In this exercise we ask at which biaxial strain in the (010) plane the density of Sb4Se3S3 (Pmn2_1) reaches 5.501 g/cm³, within 0.008 g/cm³. We answer it with PBE+D3(BJ) calculations in VASP 6.6.1. Only the settings -2.4, -1.6, -0.8 and 0 % are open to us, so we work with these.

We start at 0 %. The result is 5.442 g/cm³. With the result too low, we use a piece of physics: stretching a crystal usually lowers its density. That puts the next setting at -0.8 %, and the calculation gives 5.484 g/cm³. Still short of the target after a step in the right direction. We try -2.4 %, further on, and get 5.556 g/cm³. With the target between the values at -2.4 % and -0.8 %, we choose -1.6 % next. This gives 5.523 g/cm³. Settings -1.6 % and -0.8 % sit next to each other and bracket the target of 5.501 g/cm³, but both results fall outside the tolerance. So there is no setting to report, only the closest one, -0.8 %, which gives 5.484 g/cm³. Interpolating linearly between the two gives an estimate of about -1.15 %.